This search looks for the strain along [0001] under uniaxial stress that brings the band gap of SiO2 (P3_221) to 5.58 eV, to within 0.01 eV, using PW91 in ABINIT. All values refer to crystal structures that were relaxed beforehand with PBE. Because runs can only be performed at 0, +1, +2 and +3 %, the question comes down to choosing among these settings.

The first run, at +1 %, gives 5.67 eV. That is too high, but a single run does not reveal which way to go, so a second run follows at 0 %. It gives 5.68 eV. The step took the value further from the target. Trying the other side, at +2 %, gives 5.63 eV. The last step went the right way but not far enough, so the next run goes further, to +3 %. It gives 5.59 eV. This is within the tolerance of the target value, so no further runs are needed.

The following table brings all of the runs together, keeping the order in which they were done.

| strain (%) | band gap (eV) |
|---|---|
| 1 | 5.67 |
| 0 | 5.68 |
| 2 | 5.63 |
| 3 | 5.59 |